**Searching crystals that contain nitrogen for a chosen effective hole mass**

Among 8 crystals that contain nitrogen, we search for one with an effective hole mass of 0.43 mₑ, within 0.03 mₑ, calculating each candidate in turn with PBE+D4 in CP2K. Earlier work has calculated the band gap for all candidates. The table lists them.

| candidate | band gap (eV) |
|---|---|
| Al2PN (Pmc2_1) | 0.603 |
| Ca3SbN (Pm-3m) | 0.338 |
| Al4As2PN (I-4) | 0.933 |
| Ba6Bi2PN (P-6m2) | 0.343 |
| AlBN2 (P3m1) | 4.306 |
| GaB2SbN2 (Cm) | 0.322 |
| ZnSiN2 (R3m) | 0.917 |
| Ba6Bi2PN (P-3m1) | 0.347 |

Earlier results for crystals that contain nitrogen show that those with a larger band gap mostly have a larger effective hole mass as well. This trend guides the choice of candidates. The search starts with ZnSiN2. Its effective hole mass is 0.65 mₑ. Too high. We turn to GaB2SbN2, whose band gap is smaller at 0.322 eV, and obtain 0.30 mₑ. A linear estimate from the last two results points to a band gap near 0.543 eV. The closest candidate left is Al2PN, at 0.603 eV, which yields 0.45 mₑ. That matches the target of 0.43 mₑ, and the search ends after three runs.